The question here concerns Cd (hcp): what pressure brings its minimum optical phonon frequency to 54 cm⁻¹, give or take 1 cm⁻¹? Calculations with PBEsol, carried out in GPAW, provide the answer. The calculations, however, can only be carried out at 0, 2, 4 and 6 GPa, and at no other settings.

Starting at 0 GPa, we obtain 41 cm⁻¹. The first run already used a setting at one end of the available range, and its value came out too low. Only settings on one side of it are therefore left to try, so the search moves on to 2 GPa, which gives 46 cm⁻¹.

A straight line through the last two runs reaches the target at about 5.2 GPa. The nearest available setting is 6 GPa, and there the result is 54 cm⁻¹. That is within the tolerance around the target of 54 cm⁻¹, which brings the search to an end.

All of the calculations mentioned above appear in the table below, listed in the order in which they were run.

| pressure (GPa) | min. optical phonon at Γ (cm⁻¹) |
|---|---|
| 0 | 41 |
| 2 | 46 |
| 6 | 54 |